**Matching a required Fermi velocity within crystals of space group Pmmm that contain palladium**

This memo records a search among 9 crystals of space group Pmmm that contain palladium for a Fermi velocity of 5.85 ×10⁵ m/s within 0.08 ×10⁵ m/s, calculating one candidate at a time with LAK in VASP 6.6.1. Structural relaxation was done separately, with PBEsol, prior to these calculations.

Each candidate's mean atomic mass is available in advance, as listed:

| candidate | mean atomic mass (u) |
|---|---|
| FeNiPdRh | 81 |
| MnNiPdPt | 104 |
| FeCoCuPd | 71 |
| FeCoPdRh | 81 |
| NiPdPtRu | 115 |
| FeCoNiPd | 70 |
| FePd2Pt | 116 |
| Co2PdPt | 105 |
| CoNiPdPt | 105 |

The choice of candidate follows a trend seen in earlier results for crystals of space group Pmmm that contain palladium. There, a higher mean atomic mass mostly comes with a lower Fermi velocity.

The first candidate is Co2PdPt, with a Fermi velocity of 4.21 ×10⁵ m/s. The result is below the target, so the next candidate has a lower mean atomic mass: FeCoCuPd, at 71 u. It gives 4.11 ×10⁵ m/s. Against the rule of thumb, FeCoCuPd moved the result away from the target. The mean atomic mass does not determine the outcome alone. The search goes on. To raise the value, a crystal with a lower mean atomic mass is taken: FeCoNiPd, at 70 u. Its result is 5.80 ×10⁵ m/s. This crystal satisfies the requirement, so no further candidates are checked. Total: three runs.